The aim is to find the biaxial strain in the (001) plane at which the volume per atom of Mg3In3Si2 (Pm) comes to 21.82 Å³, within 0.04 Å³, using PET-MAD-S 1.6 calculations in UPET 0.3.1. Calculations can be carried out only at the following settings: -3.6, -2.4, -1.2 and 0 %.

At 0 %, the first run gives 22.33 Å³.
So far the result is too high, and stretching a crystal usually gives it more volume. This points to -2.4 % as the next setting, which yields 21.81 Å³.
This meets the target of 21.82 Å³ within the tolerance, and no further runs are needed after two runs.
For exactly 21.82 Å³, interpolation between runs gives about -2.35 %.